The task is to find the strain along [0001] under uniaxial stress that brings the minimum direct gap of GaAlN2 (R-3m) to 2.683 eV within 0.002 eV. To this end, calculations were performed with LDA in Elk. Prior to these calculations, the crystal structures had been relaxed with PBEsol. Calculations can be carried out only at the following settings: -0.8, 0, +0.8 and +1.6 %.

The initial run was made at 0 % and produced 2.680 eV. This value is too low, and a single run does not show in which direction to proceed. A second run was therefore made at +1.6 %, giving 2.568 eV.

The last step went in the wrong direction, so the next run was made on the other side, at -0.8 %. It gave 2.688 eV. No setting meets the tolerance. The neighbouring settings -0.8 % and 0 % give results on either side of the target of 2.683 eV, but neither lies close enough to it. The closer of the two is 0 %, at 2.680 eV. Linear interpolation between the two results places the target at approximately -0.30 %.